Here the question is which of 11 crystals of space group R-3m gives a maximum zone-centre phonon frequency without LO shift of 577.52 cm⁻¹. A deviation of 10.00 cm⁻¹ is allowed. The maximum zone-centre phonon frequency without LO shift is calculated candidate by candidate, using rev-vdW-DF2 in VASP.

The table below shows the mean nearest-neighbour distance for each candidate. These values come from earlier calculations.

```
candidate,mean nearest-neighbour distance (Å)
Zn3CdCl8,2.496
NiCl2,2.384
ScInN2,2.276
AlS,2.325
Bi2S3,2.793
AlSiTe,2.511
NiBr2,2.533
P2Te2Se,2.724
NiI2,2.721
AlSiSe,2.420
MnCl2,2.530
```

Among crystals of space group R-3m, a larger mean nearest-neighbour distance mostly goes with a lower maximum zone-centre phonon frequency without LO shift. Earlier results show this. We use it to pick the next candidate.

The first candidate is P2Te2Se. Its maximum zone-centre phonon frequency without LO shift comes out at 314.81 cm⁻¹.

The value is too low. The next crystal, AlSiSe, has a smaller mean nearest-neighbour distance: 2.420 Å. It gives 488.57 cm⁻¹.

This lies below the target. A smaller mean nearest-neighbour distance should help. AlS is taken next, with a mean nearest-neighbour distance of 2.325 Å. The result is 489.86 cm⁻¹.

The result is below the target. A crystal with a smaller mean nearest-neighbour distance is needed. ScInN2 has a mean nearest-neighbour distance of 2.276 Å, and it gives 574.53 cm⁻¹.

This is the crystal we were looking for.